Locating a crystal with a given effective electron mass among crystals that contain zirconium

The task is to find, among 12 crystals that contain zirconium, a crystal whose effective electron mass is 0.22 mₑ to within 0.02 mₑ. Candidates are computed one by one with PBEsol in VASP. We already have the minimum direct gap for each candidate from previous calculations:

| candidate | structure | minimum direct gap (eV) |
|---|---|---|
| ZrSiO4 | F-43m | 5.02 |
| BaZrPb2O7 | Imma | 0.55 |
| Li2ZrSeO6 | R3 | 2.66 |
| Sr2ZrSnS6 | P-3m1 | 0.56 |
| Zr2GeSnO8 | Cmm2 | 2.49 |
| Zr2CN4 | P-3m1 | 2.24 |
| ZrSiGe2O6 | P4/mmm | 1.22 |
| Li2ZrSO6 | R3 | 3.30 |
| ZrTiPb2O6 | Imm2 | 2.71 |
| SrZrTeO2 | P4/mmm | 1.76 |
| Zr2Pb4Sb2O13 | Imm2 | 2.07 |
| ZrGe3O8 | C2/m | 1.93 |

Among crystals that contain zirconium, a larger minimum direct gap has mostly gone together with a larger effective electron mass in earlier results, and we use this to choose.

1. We calculate SrZrTeO2 first and obtain 0.27 mₑ.
2. Too high. The next candidate, ZrSiGe2O6, has a smaller minimum direct gap (1.22 eV) and gives 0.22 mₑ.

This is the crystal we were looking for, and the search ends here.